### The pressure at which HfTiO4 (I-4m2) reaches the wanted density

The question was which pressure brings the density of HfTiO4 (I-4m2) to 6.527 g/cm³, give or take 0.020 g/cm³. I answered it with SevenNet-l3i5 runs in SevenNet. The calculations can only be done at 0, 2.5, 5 and 10 GPa, so those are the values to pick from.

I started at 0 GPa. That gave 6.201 g/cm³. The value so far is too low. We know that pressure raises the density. So I tried 5 GPa next. It gives 6.370 g/cm³. A straight line through the last two runs reaches the target at about 9.6 GPa. The nearest available setting is 10 GPa. It gave 6.531 g/cm³. This lies within the tolerance of the target. The search took three runs.